**Finding the biaxial strain in the (001) plane that gives SiGe5N8 (Pm) a desired band gap**

The question addressed here is at which biaxial strain in the (001) plane the band gap of SiGe5N8 (Pm) reaches 2.854 eV, within 0.020 eV, and it is answered by rSCAN calculations in VASP 6.6.1. The calculations start from crystal structures that had already been relaxed with r2SCAN. Calculations are available only at -0.8, 0, +0.8 and +1.6 %, so the answer can be given only in terms of these settings.

The search begins at 0 %, where the calculation yields 3.095 eV. This value is above the target, and to find out which way to proceed a second run is made at -0.8 %, which gives 3.171 eV.

Since the step went in the wrong direction, a run on the opposite side, at +0.8 %, follows. It gives 2.997 eV. Drawing a straight line through the two most recent runs places the target at roughly +2.11 %, so the next run is made at the nearest available setting, +1.6 %, and gives 2.855 eV. Since this agrees with the target of 2.854 eV within the tolerance, no further runs are needed.

For reference, the table that follows lists every run discussed so far, arranged in the sequence in which it was performed.

| strain (%) | band gap (eV) |
|---|---|
| 0 | 3.095 |
| -0.8 | 3.171 |
| 0.8 | 2.997 |
| 1.6 | 2.855 |